**Screening crystals of three elements by transverse speed of sound**

This section searches 13 crystals of three elements for a transverse speed of sound of 4.9 km/s within 0.1 km/s. Each candidate is calculated in turn with PBEsol in VASP 6.6.1. Previous calculations already determine the volume per atom for every candidate, which the table summarises.

| candidate | volume per atom (Å³) |
|---|---|
| FeRu2Pb (Heusler) | 15.2 |
| MgZn5Te6 (Pmm2) | 28.8 |
| Ga3AsP2 (I-4m2) | 20.9 |
| MgHg3Se4 (Pm) | 28.3 |
| Cd6Te5S (P31m) | 32.5 |
| Y3TiN4 (Cmmm) | 12.9 |
| Rb2PtCl6 (Fm-3m) | 26.8 |
| CdPtS2 (P4/mmm) | 17.3 |
| KCdP (P4/nmm) | 25.0 |
| HfRhBi (half-Heusler) | 21.2 |
| Cu3AgCl4 (P-43m) | 20.1 |
| FeSiGe (I4/mmm) | 13.1 |
| Sc3InN4 (Pmmm) | 11.6 |

Earlier results for crystals of three elements show that those with a larger volume per atom mostly have a lower transverse speed of sound. This guides the choice of candidates.

We calculate MgZn5Te6 first and obtain 2.0 km/s. The value falls short of the target, so we move to FeSiGe, whose volume per atom of 13.1 Å³ is smaller. It gives 4.1 km/s. We continue with Sc3InN4, whose volume per atom is smaller at 11.6 Å³, because the last result is too low. This yields 5.0 km/s. This crystal is the one the search looks for, so it ends here.